# Looking through crystals of three elements for a set value of density

Runs with PBE in the unnamed code are made on 14 crystals of three elements, one candidate at a time, to find one with a density of 16.553 g/cm³ to within 0.400 g/cm³. Each candidate's mean atomic mass is already on hand and is given in the table below.

| candidate | structure | mean atomic mass (u) |
|---|---|---|
| ScAlO3 | R-3c | 24 |
| Ta2NbN3 | P-62m | 83 |
| Ir4SiGe | P-6m2 | 145 |
| Fe7CoN2 | P4/mmm | 48 |
| Rb2MoCl6 | Fm-3m | 53 |
| CaWO4 | I4_1/amd | 48 |
| HfSiC2 | P3m1 | 58 |
| Si2GeSn | R3m | 62 |
| W5Mo2C7 | Cm | 85 |
| Mg5Te2S3 | R3m | 47 |
| Li7SbO6 | R3 | 19 |
| In5As3P2 | Imm2 | 86 |
| Zr3Ti2N5 | R-3m | 44 |
| Sr4As2O | I4/mmm | 74 |

Previous results suggest that, for crystals of three elements, the density is mostly higher where the mean atomic mass is higher. Candidates are picked with this in mind.

Starting with ScAlO3: 4.108 g/cm³.

Below target, hence a candidate with a higher mean atomic mass: In5As3P2, with 86 u, giving 5.052 g/cm³.

As the result is below the target, the next candidate should have a higher mean atomic mass. Ir4SiGe, at 145 u, comes out at 16.813 g/cm³.

This is the crystal we were looking for, so the search stops here.